# Finding the strain along [001] under uniaxial stress that gives MnCoPd2 (Pmmm) a chosen Fermi velocity

At what strain along [001] under uniaxial stress does the Fermi velocity of MnCoPd2 (Pmmm) reach 3.01 ×10⁵ m/s, within 0.01 ×10⁵ m/s? We answer this with calculations using WC in FLEUR MaX-R8.1. Before these calculations, the structures were relaxed with a different method, PBE. Only the following settings are available for runs: -0.5, 0, +0.5 and +1 %.

The run at 0 % comes first and gives 3.05 ×10⁵ m/s. This is too high, and one run cannot tell us which way to go. A second run at -0.5 % gives 3.09 ×10⁵ m/s. A straight line through the last two runs reaches the target at about +0.50 %. The nearest available setting is +0.5 %, which gives 3.01 ×10⁵ m/s. That is within the tolerance, and the search is complete.